**Results of the minimum direct gap search over sheets that contain tin**

Which of the 11 sheets that contain tin has a minimum direct gap of 0.928 eV, give or take 0.050 eV? I checked one candidate at a time with LDA calculations in CP2K 2026.2. From calculations done before, the mean nearest-neighbour distance of each candidate is as follows:

```
candidate,form,mean nearest-neighbour distance (Å)
ScSnSbS4,single layer,2.6372
Sn2BiSb3Te8,single layer,3.0204
SnO,3 layers,2.2075
ScSnSbTe4,single layer,2.9531
ScSnSbSe4,single layer,2.7549
Sn2SeS3,2 layers,2.5759
SnSb2Te2Se2,single layer,2.9011
SnSeS,4 layers,2.6122
GeSnSe2S2,single layer,2.4920
TiSn4S10,single layer,2.4998
MgSnO2,single layer,2.0231
```

Earlier results for sheets that contain tin show that those with a larger mean nearest-neighbour distance mostly have a smaller minimum direct gap, so I used that to guide the choice. The first candidate was SnO, and its minimum direct gap came out as 1.798 eV. With the result too high, SnSeS came next because of its larger mean nearest-neighbour distance (2.6122 Å). It gave 0.947 eV. That matches the target of 0.928 eV, so the search among the crystals ended here after two runs.